At which strain along [001] under uniaxial stress does WMo3Te8 (Imm2) have a density of 7.765 g/cm³, within 0.005 g/cm³? To find out, we run rVV10 calculations in the unnamed code at several settings. Calculations are available only at -0.75, 0, +0.75 and +1.5 %, so the answer has to be chosen from among these settings.

Starting at +1.5 %, the result is 7.702 g/cm³.

We know that stretching a crystal usually lowers its density. With the value so far too low, this tells us to continue with +0.75 %, and that run yields 7.734 g/cm³.

Drawing a straight line through the last two results, we expect the target near +0.02 %. We therefore run at 0 %, the closest available setting, and obtain 7.762 g/cm³.

That is close enough to the target, and the search is complete after three runs.